Calculations with PBEsol in GPAW 26.7.0 determine the density of 12 crystals of space group P6_3/mmc, one at a time, until one comes to 1.54 g/cm³, within 0.30 g/cm³. For each candidate, the mean atomic mass is known in advance:

```
candidate  mean atomic mass (u)
LiInSn                       80
Au2Si                       141
Ca                           40
ZnO                          41
NiPdGe                       79
YGa3                         75
Zr2TaC2                      77
MgTl3                       159
ScReC2                       64
SrLiSn                       71
GeTe                        100
Ta2NbN3                      83
```

For crystals of space group P6_3/mmc, earlier results link the mean atomic mass to the density: where the mean atomic mass is higher, the density is mostly higher. The choice of candidates follows this.

The first candidate is ZnO, with a density of 5.98 g/cm³. This is too high, so a crystal with a lower mean atomic mass is next: Ca, at 40 u. It gives 1.64 g/cm³. The search ends with this crystal, which meets the target of 1.54 g/cm³ after two runs.